Finding a target volume per atom among crystals of space group Pmm2

Goal: which of 9 crystals of space group Pmm2 has a volume per atom of 8.23 Å³, within 0.90 Å³? Volume per atom calculated one candidate at a time, with PBE in VASP 6.6.1. Mean atomic mass is already known for every candidate. Listed below.

```
candidate  mean atomic mass (u)
ReB3                       54.7
SrNb                       90.3
Zn4Se3S                    66.3
Zn3CdTe4                  102.4
Li4BrF3                    20.6
Al3GaSb4                   79.7
Ga4Sb3P                    84.4
GaC2N                      26.9
Al5GaAs6                   54.5
```

For crystals of space group Pmm2, a higher mean atomic mass mostly goes with a larger volume per atom. That is from earlier results. We use it to pick the next candidate. First candidate: Zn3CdTe4. Volume per atom: 31.07 Å³. Too high. Next comes GaC2N, whose mean atomic mass is lower at 26.9 u. Its result is 8.55 Å³. That matches the target of 8.23 Å³. This is the crystal we looked for.